A target degree of spin polarisation near the Fermi level among crystals that contain molybdenum

One at a time, 12 crystals that contain molybdenum are calculated with LDA in SIESTA until one has a degree of spin polarisation near the Fermi level of 59.9 %, within 2.0 %. The structures had been relaxed beforehand with PBEsol.

Each candidate's mean atomic mass is known beforehand. The values are as follows.

```json
[
  {"candidate": "FeCo3Cu3Mo (P-4m2)", "mean atomic mass (u)": 64.90},
  {"candidate": "Fe2MoB4 (Immm)", "mean atomic mass (u)": 35.84},
  {"candidate": "FeMo (Cmme)", "mean atomic mass (u)": 75.90},
  {"candidate": "Ti3CrMoN5 (I4mm)", "mean atomic mass (u)": 36.16},
  {"candidate": "MoO2 (rutile)", "mean atomic mass (u)": 42.65},
  {"candidate": "CaCrMoO6 (P312)", "mean atomic mass (u)": 31.56},
  {"candidate": "TiCo3Pt3Mo (P-4m2)", "mean atomic mass (u)": 113.23},
  {"candidate": "MnMo (Cmmm)", "mean atomic mass (u)": 75.44},
  {"candidate": "CrMoN2 (R-3m)", "mean atomic mass (u)": 43.99},
  {"candidate": "CoRu3Mo3 (R3m)", "mean atomic mass (u)": 92.86},
  {"candidate": "MnFeMo4B4 (P4/m)", "mean atomic mass (u)": 53.78},
  {"candidate": "CoRu2Mo (P-6m2)", "mean atomic mass (u)": 89.26}
]
```

In earlier results for crystals that contain molybdenum, the degree of spin polarisation near the Fermi level was mostly lower where the mean atomic mass was higher. This rule, limited to crystals that contain molybdenum, informs the selection.

1. The search starts with CoRu3Mo3, whose degree of spin polarisation near the Fermi level comes out at 8.6 %.
2. Too low. The next candidate should have a lower mean atomic mass, so CrMoN2 (43.99 u) is tried. It gives 38.8 %.
3. Since the value is too low, CaCrMoO6 is chosen for its lower mean atomic mass of 31.56 u. Its result is 100.0 %.
4. On a linear estimate the target needs a mean atomic mass of about 39.70 u. Among the remaining candidates, MoO2 is closest at 42.65 u. Its result is 31.5 %.
5. A straight line through the two latest results meets the target at a mean atomic mass of about 38.05 u. Ti3CrMoN5 (36.16 u) is the nearest still untried, and it gives 1.8 %.
6. Ti3CrMoN5 does not follow the guide: its result is further off. Mean atomic mass alone does not decide the matter, and the search continues. Since the value is too low, Fe2MoB4 is chosen for its lower mean atomic mass of 35.84 u. Its result is 60.0 %.

Having found the crystal that meets the target, the search stops after six runs.